### Finding a crystal with a wanted density of states near the Fermi level among crystals that contain ruthenium

There are 10 crystals that contain ruthenium to choose from, and the one wanted has a density of states near the Fermi level of 0.35 states/eV per atom, to within 0.04 states/eV per atom. Its density of states near the Fermi level is found by calculations with PBE+rVV10L in VASP 6.6.1, done for one candidate after another. For the relaxation of the crystal structures, PBEsol was used, a different method from the one behind these values. The following table gives the mean atomic mass of all candidates, which is known beforehand.

| candidate | structure | mean atomic mass (u) |
|---|---|---|
| SrRuO3 | Imma | 47.34 |
| RuPbO3 | cubic perovskite | 71.25 |
| Ru3Ge | Cu3Au type | 93.96 |
| BaRuO3 | cubic perovskite | 57.28 |
| NbRu | P4/mmm | 96.99 |
| Sr2TiRuO6 | P4/mmm | 42.02 |
| CaRuO3 | cubic perovskite | 37.83 |
| LaRu2P2 | I4/mmm | 80.60 |
| NbRu | CsCl type | 96.99 |
| SrRuSe3 | Imma | 85.12 |

For crystals that contain ruthenium, previous calculations suggest that a higher mean atomic mass usually goes together with a higher density of states near the Fermi level. The search made use of this trend. The first calculation is for NbRu (P4/mmm) and gives 1.17 states/eV per atom. The value is too high. The next choice is therefore SrRuO3, which has a lower mean atomic mass of 47.34 u, and its result is 0.41 states/eV per atom. A linear estimate points to a mean atomic mass of about 43.42 u. Among the remaining crystals, Sr2TiRuO6 is closest (42.02 u). For it, 0.34 states/eV per atom is found. With this value inside the tolerance, this crystal is the one that was looked for.